The biaxial strain in the (0001) plane at which the mean nearest-neighbour distance of WMoSe4 (P-3m1) reaches 2.5507 Å, within 0.0006 Å, was determined from GFN1-xTB calculations performed with tblite 0.8.0. No runs are possible at settings other than 0, +0.5, +1 and +1.5 %.

A first run at +1.5 % gave 2.5583 Å. The value obtained so far was too high. Since stretching a crystal usually moves its atoms apart, the search moved to +0.5 %, which gave 2.5505 Å. This result agrees with the target within the tolerance, so that no further runs were required. Exactly 2.5507 Å would be reached at approximately +0.526 %, as estimated by interpolation between the runs.